### Finding the share of Ga replaced by Sn that gives GaAg3 (R-3m) a chosen lattice parameter c

At what share of Ga replaced by Sn does GaAg3 (R-3m) reach a lattice parameter c of 6.99 Å, to within 0.01 Å? Calculations with PBEsol in the unnamed plane-wave code answer this. We can run calculations at 0, 33.3, 66.7 and 100 % and at no other settings.

We start at 0 %, which gives 6.96 Å.

The first setting tried sits at the edge of the range, and the result was too low. Only settings on one side are left to try. 33.3 % comes next and yields 7.01 Å. The search ends without a match. 0 % and 33.3 % are adjacent settings whose results bracket 6.99 Å, yet both fall outside the tolerance. 33.3 % comes closest, giving 7.01 Å. Interpolating linearly between them puts the target at roughly 20 %.